We look for the biaxial strain in its plane at which CdI2 (single layer) has a mean nearest-neighbour distance of 2.9873 Å. A deviation of up to 0.0020 Å is accepted. Each run is a PBEsol calculation with VASP 6.6.1. Runs can be done at -0.8, 0, +0.8 and +1.6 % and nowhere else. Any answer has to come from one of these settings.

The first run, at 0 %, gives 2.9754 Å. The last result is too low. The relevant physics is that stretching a crystal usually moves its atoms apart. +0.8 % lies on the side this suggests. Its result is 2.9827 Å. The last two runs suggest, by a straight line, a setting of about +1.30 %. The closest we can use is +1.6 %. It gives 2.9903 Å. The search ends without a match. The target, 2.9873 Å, falls between the results for the neighbouring settings +0.8 % and +1.6 %. Both miss it by more than the tolerance. +1.6 % comes closest, at 2.9903 Å. Interpolating linearly gives about +1.28 %.